The question in this section is which of 12 crystals of four elements has a bulk modulus of 177 GPa, to within 7 GPa. The bulk modulus was calculated one candidate at a time with PBEsol in the unnamed code. Values of the mean nearest-neighbour distance from earlier calculations are available for all the candidates and are listed in the table.

```
candidate,structure,mean nearest-neighbour distance (Å)
NaLiAg2Cl4,Pmm2,2.6698
Na2In3AgS6,C2/m,2.6555
SrCaNb2O6,P4/mmm,2.1593
CdHg2Se2S,Cmc2_1,2.5701
Al3BAs2P2,Fmm2,2.1731
Ti2VMoN2,Imm2,1.9858
CsK3Tl4O4,P1,2.4630
MgCd2HgS4,I-42m,2.4774
Nb2VCN2,P-6m2,2.1502
MgGaInO4,Imma,2.0247
Ba2GaSbO6,P4/mmm,2.1386
InCuSeS,C2,2.3778
```

Among crystals of four elements, previous results show that the bulk modulus is mostly lower where the mean nearest-neighbour distance is larger, so the choice was guided by the mean nearest-neighbour distance.

The first candidate is Nb2VCN2, and its bulk modulus comes out as 317 GPa. Since the result is too high, I moved to CdHg2Se2S, whose mean nearest-neighbour distance is larger at 2.5701 Å, and this gives 54 GPa. The last two results give a linear estimate of about 2.3737 Å for the mean nearest-neighbour distance. Among those left, InCuSeS comes nearest at 2.3778 Å, and its result is 65 GPa. The result falls short of the target, so SrCaNb2O6 was chosen for its smaller mean nearest-neighbour distance (2.1593 Å). It gives 191 GPa. A linear estimate based on the last two results suggests a mean nearest-neighbour distance of about 2.1836 Å. Of the remaining crystals, Al3BAs2P2 (2.1731 Å) lies nearest to this, and its result is 92 GPa. The closest result obtained was 191 GPa, for SrCaNb2O6. According to the trend in the results and the guiding rule, a mean nearest-neighbour distance between 2.1593 Å and 2.1731 Å would be needed, but no candidate left to try had a value in that range, and so the search was brought to an end at this point.